# Screening crystals of space group I-42m that contain sulfur for a target band gap

This search looks for a band gap of 2.817 eV, within 0.100 eV, among 14 crystals of space group I-42m that contain sulfur. Each candidate is calculated in turn, using PBE in Quantum ESPRESSO. For each candidate, the formation energy is known from earlier calculations. The table shows these values.

| candidate | formation energy (eV/atom) |
|---|---|
| HfCu4S4 | −0.589 |
| Zn4TeSe2S | −0.651 |
| Cu2ZnSnS4 | −0.460 |
| Li2Cu2WS4 | −0.443 |
| Li2ZnSnS4 | −0.905 |
| HfAg4S4 | −0.531 |
| Mg2ZnCdS4 | −1.074 |
| NaAg2SbS4 | −0.345 |
| Li2TiCu2S4 | −0.927 |
| Li3PS4 | −0.945 |
| Li2Cu2SnS4 | −0.501 |
| Mg4TeSe2S | −1.187 |
| HfAu4S4 | −0.298 |
| Li2Cu2MoS4 | −0.530 |

The choice follows a trend seen in earlier results for crystals of space group I-42m that contain sulfur. When the formation energy is higher, the band gap is mostly smaller. The first candidate is HfCu4S4. Its band gap comes out as 1.418 eV. This is too low. So a crystal with a lower formation energy is next: Li3PS4, with −0.945 eV/atom. It gives 2.780 eV. This is the crystal the search looked for.